Calculations with SevenNet-0 in SevenNet 0.13.0 determine at which pressure the lattice parameter a of NaI (rock salt) comes to 6.1335 Å within 0.0200 Å. The available settings are limited to 0, 1, 2, 3 and 4 GPa.

Our starting point is 0 GPa, with a result of 6.5133 Å.

The current value is too high. Since pressure usually shortens the lattice parameters, the next run uses 1 GPa and gives 6.3831 Å.

The last two runs define a straight line that meets the target at about 2.9 GPa. We therefore calculate at 3 GPa, the nearest option, which gives 6.1926 Å.

From a straight line through the two most recent runs, the target lies at roughly 3.6 GPa. At 4 GPa, the closest available setting, we find 6.1206 Å.

This lies within the tolerance of the target, and the search ends here.